Which strain along [100] under uniaxial stress gives ScAlIn2N4 (Cm) a transverse strain of 0.271 %? A deviation of up to 0.060 % is accepted. The transverse strain is calculated with AM05 in VASP. Runs are possible only at -2, -1, +1 and +2 %.

We start at +2 % and get −0.619 %. The value so far is too low. Since a crystal that is stretched in one direction usually shrinks across it, the next setting is −1 %. It gives 0.308 %. This is within the tolerance. The search ends. Between the runs, interpolation gives about −0.88 % for exactly 0.271 %.